## Matching a wanted ionisation energy within films with (110) faces

The target is an ionisation energy of 5.445 eV, within 0.100 eV. The candidates are 12 films with (110) faces. Each is calculated in turn with PBEsol in VASP 6.6.1.

The band gap of every candidate is known from earlier calculations. It is shown below.

```
candidate,crystal structure,film,band gap (eV)
SiO2(110),I-42d,5.3 Å,4.1
Hg2TeSe(110),Pmc2_1,3.9 Å,0.9
ZnCdTeSe(110),–,"9 Å, Se at the surface",1.3
InN(110),zinc blende,14.1 Å,0.3
AlSb(110),zinc blende,8.7 Å,0.6
SrCaOsH6(110),F-43m,7.8 Å,1.8
ZrSiO4(110),–,"9 Å, O at the surface",4.3
GaInP2(110),Pmn2_1,10.7 Å,1.2
RbBr(110),rock salt,14.5 Å,3.8
PbTe(110),rock salt,9.2 Å,0.8
LiI(110),rock salt,4.2 Å,3.8
SiGe3(110),C2/m,"7.6 Å, H-capped",1.5
```

Earlier results for films with (110) faces show a pattern. Those with a larger band gap mostly have a higher ionisation energy. This guides the choice.

InN(110) is calculated first. Its ionisation energy is 5.254 eV. Too low. The next candidate needs a larger band gap. We take AlSb(110), at 0.6 eV. The result is 4.889 eV. AlSb(110) did not behave as expected. Its value moved away from the target. The band gap alone does not decide the result. We continue. To raise the value, you take ZnCdTeSe(110), with a larger band gap (1.3 eV), and obtain 5.470 eV. That is the crystal we wanted. The search took three runs.